Determination of the strain along [001] under uniaxial stress that sets the transverse strain of Ba2HfPbO6 (P4/mmm)

To find the strain along [001] under uniaxial stress giving Ba2HfPbO6 (P4/mmm) a transverse strain of 0.3 % (tolerance 0.1 %), a series of r2SCAN calculations was run in VASP 6.6.1. Permitted settings for the runs: -2.4, -1.2, +1.2 and +2.4 %.

A first calculation at +1.2 % yields -0.3 %.

A crystal that is stretched in one direction usually shrinks across it, and the value so far is too low. The next run accordingly uses -1.2 % and yields 0.3 %.

This meets the target: at -1.2 % the value is 0.3 %, after two runs in total.